## Screening of crystals that contain gold for a target maximum atomic spin moment

The question addressed was which of 11 crystals that contain gold attains a maximum atomic spin moment of 3.376 μB, within 0.100 μB. The maximum atomic spin moment was calculated successively for single candidates, using PBEsol with Quantum ESPRESSO. The candidates are listed below together with their density of states near the Fermi level, taken from earlier calculations.

| candidate | structure | DOS within 0.2 eV of the Fermi level (states/eV per atom) |
|---|---|---|
| MnAuP | P-62m | 0.76 |
| MnAu4 | I4/m | 0.31 |
| FeNi2Au | R-3m | 0.89 |
| Fe3CoAuPd | Amm2 | 0.67 |
| BaMnAu2 | P4/mmm | 0.65 |
| In2Co2Au | P3m1 | 1.31 |
| Co3Au | Cu3Au type | 1.05 |
| TiAu | WC type | 1.10 |
| Mn2AgAuAs2 | P-4m2 | 0.46 |
| In2CoAu | P3m1 | 0.86 |
| FeCoAu | Pmm2 | 0.93 |

For crystals that contain gold, it was found earlier that the maximum atomic spin moment is mostly smaller where the density of states near the Fermi level is higher. This trend is used in selecting candidates.

MnAu4 was calculated first, yielding a maximum atomic spin moment of 3.931 μB. A result above the target was obtained, so Mn2AgAuAs2 was selected, having a higher density of states near the Fermi level of 0.46 states/eV per atom. The calculation gave 3.421 μB. The target of 3.376 μB is thus met within the tolerance, and the search is concluded after two runs.